The question is which pressure brings the density of TaRuPb2O6 (P4/mmm) to 10.457 g/cm³, within 0.050 g/cm³. Calculations with TM in VASP answer it. Runs are available only at 0, 5, 10 and 15 GPa.

Run 1 at 15 GPa yields 10.825 g/cm³. Current result: too high. Because pressure raises the density, the search moves to 10 GPa. Result: 10.607 g/cm³. The last two runs, joined by a straight line, put the target near 6.6 GPa. The run at 5 GPa, the closest setting available, gives 10.375 g/cm³. The search stops with no accepted setting. The results for 5 GPa and 10 GPa, which are neighbouring settings, enclose the target of 10.457 g/cm³, but both miss the tolerance. 5 GPa gives the nearest value, 10.375 g/cm³. A linear estimate places the target near 6.8 GPa.